Here the task is to find, among 12 crystals that contain molybdenum, a crystal whose density is 6.219 g/cm³, with a tolerance of 0.200 g/cm³. Each candidate is calculated separately with rVV10, running VASP.

What I have to start with is the mean atomic mass of each candidate, listed below.

| candidate | mean atomic mass (u) |
|---|---|
| TaMoTe2S2 (P3m1) | 99.4 |
| VMoP2 (Imm2) | 52.2 |
| HfMoTe4 (Pm) | 130.8 |
| WMoTe4 (P-3m1) | 131.7 |
| VMoS4 (C2/m) | 45.9 |
| ReMoTe4 (P-6m2) | 132.1 |
| WMoSe4 (P-6m2) | 99.3 |
| MoSnSeS3 (P3m1) | 65.0 |
| CrMoO6 (Pm) | 30.5 |
| MoTe2 (R3m) | 117.0 |
| WMoTe3S (P3m1) | 115.8 |
| TiMo (Cmmm) | 71.9 |

Within crystals that contain molybdenum, earlier results point to a trend: the mean atomic mass and the density mostly increase together. I choose the next candidate with this in mind.

Starting with CrMoO6, I get 4.105 g/cm³.

Too low, then. I move to TiMo, whose mean atomic mass is higher at 71.9 u, and get 7.352 g/cm³.

A straight line through the last two results puts the target at a mean atomic mass of about 57.5 u. Of the crystals left, VMoP2 comes nearest, at 52.2 u, and it gives 6.079 g/cm³.

This is close enough to the target of 6.219 g/cm³, so I stop here with this crystal after three runs.